Matching a wanted band gap among crystals that contain hafnium

The question is which of 9 crystals that contain hafnium reaches a band gap of 1.442 eV, within 0.200 eV. We answer it by calculating one candidate after the other with mTASK in VASP. We did not relax the structures with the same method: that step had already been done with r2SCAN.

We start from the mean atomic mass of the candidates, known in advance and given in the following table.

| candidate | mean atomic mass (u) |
|---|---|
| HfVNi4 (Pmmn) | 77.4 |
| HfO2 (P2_1/c) | 70.2 |
| Hf3TiO8 (P-43m) | 59.3 |
| Ba2HfTiO6 (P4mm) | 59.7 |
| HfRhP (half-Heusler) | 104.1 |
| Hf3SnO8 (P-43m) | 65.2 |
| ZrHf3O8 (P-43m) | 62.9 |
| HfSnO4 (P2_1/c) | 60.2 |
| HfRhBi (half-Heusler) | 163.5 |

Among crystals that contain hafnium, a higher mean atomic mass has mostly gone together with a smaller band gap in earlier results, and this guides our choice.

The search opens with HfSnO4. Its band gap is 4.509 eV. Since we are above the target, we choose a crystal with a higher mean atomic mass. HfRhP, at 104.1 u, gives 1.672 eV. Too high, then, and so the next candidate should have a higher mean atomic mass. We take HfRhBi (163.5 u) and find 0.568 eV. The search stops here without finding the crystal. The rule we followed, together with what we have computed, points to a mean atomic mass between 104.1 u and 163.5 u, but no candidate left to try has a value there. Of the crystals examined, HfRhP came nearest, with 1.672 eV.